To find the biaxial strain in the (110) plane at which the mean nearest-neighbour distance of HfAl3 (I4/mmm) comes to 2.7811 Å, give or take 0.0010 Å, I did a series of PBEsol runs in Quantum ESPRESSO. I have 0, +1, +2 and +3 % to choose from when setting up runs, and nothing in between.

The first run, at 0 %, gives 2.8062 Å. The next run uses +1 % and gives 2.7968 Å. I chose it because the first run, made at the extreme setting, gave a result that was too high, so only settings on one side were left. The linear estimate from the last two points is about +2.7 %. I ran the closest available setting, +3 %, and got 2.7804 Å. This lies within the tolerance, which ends the search after three runs.

Below is the full list of runs, in the same order as I carried them out.

\begin{tabular}{lr}
\hline
strain (\%) & mean nearest-neighbour distance (Å) \\
\hline
0 & 2.8062 \\
1 & 2.7968 \\
3 & 2.7804 \\
\hline
\end{tabular}